I tried to determine the pressure at which Zr2Sn2SeS7 (P3m1) reaches a lattice parameter c of 23.538 Å, allowing a deviation of 0.050 Å. All runs were done with r2SCAN+rVV10 in VASP. Only 0, 0.5, 1 and 2 GPa could be used as settings in my runs.

For a starting point I chose 0 GPa. This gave 23.931 Å.

Because pressure usually shortens the lattice parameters, and my value was too high, I tried 0.5 GPa next and obtained 23.633 Å.

That step was in the right direction, though not large enough, so I kept going to 1 GPa. There I got 23.400 Å.

So the search ended here. The settings 0.5 GPa and 1 GPa are next to each other, and their results bracket 23.538 Å without either being close enough. I report 0.5 GPa as the closest, with 23.633 Å. Drawing a straight line between the two results, I estimate that the target would be reached at about 0.70 GPa.